# ZrS2 (CdI2 type): determination of the strain along [1-100] under uniaxial stress that yields a specified refractive index at 589 nm

Calculations with rev-vdW-DF2 in VASP 6.6.1 were used to establish at which strain along [1-100] under uniaxial stress the refractive index at 589 nm of ZrS2 (CdI2 type) comes to 4.19, with a tolerance of 0.01. Only the settings 0, +0.5, +1 and +1.5 % can be used for the runs.

The search was started at 0 %, where a value of 4.28 was obtained. A value that was too high was obtained with the first run, which used an extreme setting. Settings on one side only are left to be tried. +0.5 % was run next and yielded 4.26. The step was too small. A run further along, at +1 %, resulted in 4.23. A straight line through the last two runs reaches the target at about +1.67 %. The nearest available setting, +1.5 %, gave 4.19. With 4.19 at +1.5 %, the target is met, and the search ends after four runs.

All runs described above are listed in the following table in the order in which they were carried out.

| strain (%) | refractive index at 589 nm |
|---|---|
| 0 | 4.28 |
| 0.5 | 4.26 |
| 1 | 4.23 |
| 1.5 | 4.19 |